Here I determine, with PBE calculations in VASP, the pressure at which InAlSb2 (R3m) has a density of 4.930 g/cm³ within 0.020 g/cm³. My calculations cover 0, 1, 2 and 4 GPa and nothing else.

I start at 4 GPa, which gives 5.208 g/cm³. So far the result is too high, and pressure raises the density. I therefore tried 2 GPa next and got 5.025 g/cm³. A straight line through the last two runs reaches the target at about 1.0 GPa. The nearest available setting is 1 GPa, which gives 4.924 g/cm³. This is within the tolerance, so I stopped after three runs.